Search over share of Ta replaced by V for a set lattice parameter b of Ta5NbC3 (Cm)

Target: a lattice parameter b of 3.0844 Å for Ta5NbC3 (Cm), within 0.0010 Å. To get there, the share of Ta replaced by V is changed and each run is calculated in the unnamed code with PBEsol. Calculations are limited to 0, 5, 10 and 20 %.

Beginning with 10 %, the value comes out at 3.0812 Å.

Too low so far, and one run does not show which way to go. A second run at 5 % gives 3.0881 Å. Result: no setting found. The target, 3.0844 Å, lies between what 5 % and 10 % give. These two are neighbours and both fall outside the tolerance. Of the two, 10 % is closer, at 3.0812 Å. A linear estimate places the target near 7.7 %.